### Finding the pressure that brings SrPbBr4 (P4/nmm) to a chosen lattice parameter a

To find where the lattice parameter a of SrPbBr4 (P4/nmm) comes to 5.7008 Å, within 0.0200 Å, we vary the pressure and calculate each setting with rev-vdW-DF2 in Quantum ESPRESSO. Each candidate setting must come from this list: 0, 2, 4 and 8 GPa.

The first run, at 4 GPa, gives 5.4435 Å. So far the result is too low, and physics points the way: pressure usually shortens the lattice parameters. The search therefore tries 2 GPa and obtains 5.5436 Å. A linear estimate places the target around −1.1 GPa. We take the nearest setting, 0 GPa, and obtain 5.6881 Å. That meets the target of 5.7008 Å within the tolerance, so no further runs are needed.